Biaxial strain in the (001) plane as a handle on the density of MnCuO2 (P-1)

Let's find, for MnCuO2 (P-1), the biaxial strain in the (001) plane at which the density is 5.364 g/cm³, allowing 0.020 g/cm³ either way. The calculations are done with r2SCAN in VASP. Here the choice is fixed in advance: a run is possible at -2, -1, 0, +1 and +2 % and at no other setting.

First we try 0 %, which gives 5.446 g/cm³. With the value too high, and given that stretching a crystal usually lowers its density, the next setting to try is +2 %. It gives 5.288 g/cm³. From a linear estimate based on the last two runs, the target should be near +1.0 %, so the next run is at +1 %, the nearest available, giving 5.366 g/cm³. Here the result is inside the tolerance, and the search is done after three runs.